Candidates are 15 films with (110) faces that contain lithium. Want work function at 3.352 eV, within 0.040 eV. r2SCAN in VASP, one at a time. Each candidate already has a calculated mean nearest-neighbour distance. The values are below.

```
candidate,crystal structure,film,mean nearest-neighbour distance (Å)
LiPd2Sn(110),Heusler,8.9 Å,2.65
Li(110),–,"10 Å, Li at the surface",2.93
LiBi(110),P4/mmm,14.2 Å,3.07
NaLi(110),–,"10 Å, Na at the surface",2.97
LiRh2As(110),Heusler,10.3 Å,2.50
LiPb(110),–,"10 Å, Pb at the surface",2.98
LiLu2Pt(110),Heusler,4.8 Å,2.80
LiGa2Ir(110),Heusler,6.4 Å,2.57
LiIn(110),CsCl type,18.9 Å,2.96
LiMgPdSn(110),F-43m,6.8 Å,2.71
LiPd2Ge(110),Heusler,6.4 Å,2.53
LiSc2Pt(110),Heusler,6.9 Å,2.80
Li2InNi(110),F-43m,8.7 Å,2.57
Li2GaAu(110),F-43m,8.7 Å,2.60
LiAg(110),–,"10 Å, Ag at the surface",2.60
```

Among films with (110) faces that contain lithium, earlier results link a larger mean nearest-neighbour distance to a smaller work function in most cases. The choice follows this.

LiPd2Ge(110) first. Result: 3.979 eV. Over target, so larger mean nearest-neighbour distance next. Candidate Li(110), mean nearest-neighbour distance 2.93 Å. Result: 3.326 eV. So this crystal meets the target of 3.352 eV. Search finished after two runs.